# Screening crystals of space group C2 for a set density

Which of 13 crystals of space group C2 has a density of 6.3 g/cm³, within 0.2 g/cm³? We calculate the density with PBEsol in VASP, one candidate at a time. We already know the mean atomic mass of all candidates, as the following table shows.

```
candidate    mean atomic mass (u)
ZrHf5O2                    126.96
SiGe2Sn3N8                  45.82
Ge7Pb5                     128.70
Na3Li2ReO6                  30.42
Fe5Ni3                      56.91
Na3LiV4O12                  23.58
HfMoO5                      50.63
Ge3Sn3N8                    49.01
Ti4AlSi4Ge3                 45.72
ZnSiSbAs                    72.54
In2Au2Te3O3                105.44
TaCrP8                      48.07
LiAg3Sn2H4                  57.20
```

When choosing among crystals of space group C2, it helps that a higher mean atomic mass has mostly gone with a higher density in earlier results for such crystals. We let this guide the search.

1. Our first calculation is for SiGe2Sn3N8, with a result of 6.0 g/cm³.
2. Too low. The next candidate should have a higher mean atomic mass, so we pick HfMoO5, with 50.63 u, and get 6.9 g/cm³.
3. That is too high, so next we take a crystal with a lower mean atomic mass: TaCrP8, whose mean atomic mass is 48.07 u. It gives 5.1 g/cm³.
4. The result is below the target. We therefore move to a higher mean atomic mass and try Ge3Sn3N8 (49.01 u), which gives 6.3 g/cm³.

So this crystal is the one we were searching for, and we can stop here.